**Setting the density of HfTi3Si3Ge (Pm) through the choice of biaxial strain in the (010) plane**

At which biaxial strain in the (010) plane does the density of HfTi3Si3Ge (Pm) reach 6.441 g/cm³, within 0.010 g/cm³? PBEsol calculations in GPAW 26.7.0 answer this. No setting other than -1.6, -0.8, 0, +0.8 and +1.6 % can be run.

Starting point: +1.6 %, giving 6.321 g/cm³. The value so far is too low. Since stretching a crystal usually lowers its density, the next setting is +0.8 %, which gives 6.382 g/cm³.

A linear estimate based on the last two runs gives about +0.03 %. The closest setting available is 0 %, with 6.445 g/cm³. That meets the target 6.441 g/cm³ within the tolerance. Search complete after three runs.